Selection of crystals of space group P4/mmm by transverse speed of sound

For 13 crystals of space group P4/mmm, the transverse speed of sound is calculated successively with PBEsol in the unnamed plane-wave code until one is found with a value of 2.30 km/s, within 0.10 km/s.

Each candidate's mean atomic mass has been determined previously and is shown below.

```
candidate,mean atomic mass (u)
TiAl6W,49.2
Al2PtW,108.2
Ti2GaMo,65.4
TiNbPC,45.9
K2TaSbO6,47.7
Ba2ZrGeO6,53.5
TaAl5Rh4,72.8
AgRu3,102.8
Ta2NbVC4,69.2
YBi2ClO4,75.8
Sc2GaN3,33.6
ZnPd,85.9
TaNbAg2,122.4
```

In crystals of space group P4/mmm, a higher mean atomic mass has usually been associated with a lower transverse speed of sound. This observation, limited to crystals of space group P4/mmm, guides the order in which candidates are examined.

The first calculation concerns Ti2GaMo and yields a transverse speed of sound of 2.95 km/s.

Because this value is above the target, the next calculation concerns ZnPd, whose mean atomic mass is higher, at 85.9 u. It returns 2.35 km/s.

This crystal is therefore the one sought, and the search concludes.